The aim is to find, among 11 films that contain palladium, one with a net spin moment per atom of 1.39 μB, within 0.05 μB. Candidates are calculated one by one with PBE in Quantum ESPRESSO.

Below is the density of states near the Fermi level for each candidate, as found in earlier calculations.

```
candidate	crystal structure	film	DOS within 0.2 eV of the Fermi level (states/eV per atom)
MnCo2Pd(110)	P4mm	3.9 Å	1.20
MnCoPd2(110)	Pmmm	4.4 Å	1.08
Ni5Pd(100)	C2/m	18.6 Å	1.77
FeCo2Ni2Pd(001)	–	12 Å, Pd at the surface	1.06
NiPdPt2(110)	Pmmm	8.9 Å	1.69
FePd(11-20)	WC type	6.8 Å	0.92
Ni3Pd2(100)	C2/m	11.2 Å	1.66
Co2Pd(10-10)	P6_3/mmc	14.5 Å	1.26
MnCoNiPd(110)	Pmm2	8.6 Å	0.94
Co5Pd2(0001)	–	14 Å, Pd at the surface	1.05
NiPdIr(0001)	–	13 Å, Pd at the surface	1.47
```

For films that contain palladium, earlier results link a higher density of states near the Fermi level to a smaller net spin moment per atom in most cases, which helps pick the next candidate.

Starting with MnCoPd2(110) gives 1.70 μB. Too high. Next comes Co2Pd(10-10), with a higher density of states near the Fermi level of 1.26 states/eV per atom. Result: 1.41 μB. A match. Search finished after two runs.